### Exercise: adjusting the biaxial strain in the (010) plane to set the strain normal to the plane of TiAlCoIr (Pmmm)

Using SIESTA 5.4.2 with PBE, we search for the biaxial strain in the (010) plane at which the strain normal to the plane of TiAlCoIr (Pmmm) equals -1.84 % within 0.20 %. Calculations are possible at -2, -1, +1 and +2 %, but not at any setting in between.

The first run, at +1 %, gives -0.91 %.

The value so far is too high. Since a crystal that is stretched in a plane usually gets thinner across it, the next setting should be +2 %, which gives -1.87 %.

This result is close enough to the target, so no further runs are needed.

By interpolation between the runs, the setting for exactly -1.84 % is about +1.97 %.